What we want is the thickness of a film with (11-20) faces at which CdO (wurtzite) has a minimum direct gap of 0.79 eV, give or take 0.04 eV. To find it, we run PBEsol calculations in VASP. Here the choice is fixed in advance: a run is possible at 3.6, 5.4, 7.2 and 9.1 Å and at no other setting.

First we try 5.4 Å, which gives 0.91 eV. Since the value is above the target and one run doesn't show the direction, we add a second run at 3.6 Å, which gives 1.38 eV.

Wrong direction. The next run is on the other side, at 7.2 Å, which gives 0.76 eV. Close enough to 0.79 eV, and the search ends after three runs.